The aim is to find, among 10 films with (11-20) faces that contain sulfur, one with an electron affinity of 4.2 eV within 0.1 eV. Candidates are calculated one at a time with LDA in VASP. The band gap of every candidate is known from previous calculations and is tabulated as follows.

| candidate | crystal structure | film | band gap (eV) |
|---|---|---|---|
| Hg2TeS(11-20) | R3m | 8.7 Å | 0.61 |
| Mg2SeS(11-20) | R3m | 6.1 Å | 2.70 |
| MgZn4S5(11-20) | R3m | 5.7 Å | 2.38 |
| Cd5Te4S(11-20) | R3m | 8.9 Å | 1.36 |
| Zr2SN2(11-20) | P6_3/mmc | 5.4 Å | 1.34 |
| Zn4SeS3(11-20) | P3m1 | 3.8 Å | 2.99 |
| Cd2TeS(11-20) | P3m1 | 4.3 Å | 2.25 |
| Mg4Se3S(11-20) | R3m | 8.2 Å | 2.82 |
| ZnS(11-20) | R3m | 7.5 Å | 2.63 |
| NaLuS2(11-20) | R-3m | 3.8 Å | 2.98 |

The choice is guided by earlier results for films with (11-20) faces that contain sulfur: in these, a larger band gap mostly accompanies a smaller electron affinity. Starting with Cd2TeS(11-20), the result is 3.7 eV. Since the result is too low, Zr2SN2(11-20) is chosen next for its smaller band gap of 1.34 eV. The result is 5.1 eV. The value lies above the target. The next candidate has a larger band gap: Cd5Te4S(11-20), at 1.36 eV, which gives 4.2 eV. With the target at 4.2 eV, this result is close enough, and the search concludes with this crystal.